Calculations with PET-MAD-S 1.6 in UPET are used to establish the biaxial strain in the (001) plane that gives In4Te3S (Cmmm) a volume per atom of 31.57 Å³, to within 0.05 Å³. Calculations are available only at the settings -0.8, 0, +0.8 and +1.6 %.

The initial run is carried out at −0.8 % and gives 31.20 Å³. So far the value is too low. It is known that stretching a crystal usually gives it more volume, and the search is therefore moved to +0.8 %, where 31.87 Å³ results. On a straight line through the last two results the target lies near +0.08 %. This is approximated by 0 %, which gives 31.54 Å³. Agreement with the target within the tolerance is reached, and the search is closed, three runs having been made.